At which biaxial strain in the (001) plane does the mean nearest-neighbour distance of Ni2SiGe (P2_1) reach 2.367 Å, within 0.002 Å? Calculations with PET-OMat-S in UPET 0.3.1 answer this. Runs are possible at -2, -1, 0, +1 and +2 % and at no other setting.

A first run is made at +1 %, and it gives 2.381 Å. It is known that stretching a crystal usually moves its atoms apart. Since the value so far is too high, this points the search toward −1 %, and that setting gives 2.364 Å. The target lies between the results at −1 % and +1 %, so the next run is at 0 %, between the two. It gives 2.373 Å. No setting meets the target. The target of 2.367 Å falls between the results for −1 % and 0 %, two neighbouring settings, yet both miss it by more than the tolerance. The nearest result comes from −1 %, at 2.364 Å, and a straight line between the two gives roughly −0.7 %.